Which biaxial strain in its plane gives Ge4Te3S (single layer) a band gap of 1.069 eV? A deviation of up to 0.008 eV is accepted. The band gap is calculated with PBE in VASP 6.6.1. Runs are possible only at 0, +0.8, +1.6 and +2.4 %.

Start at 0 %. This gives 0.919 eV.

The result is too low, and the first run sat at the edge of the range. So only one direction is left. Running +1.6 % gives 1.036 eV.

A linear estimate from the last two points gives about +2.05 %. We run the closest available setting, +2.4 %, and get 1.071 eV.

That is within the tolerance, so no further run is needed. Total: three runs.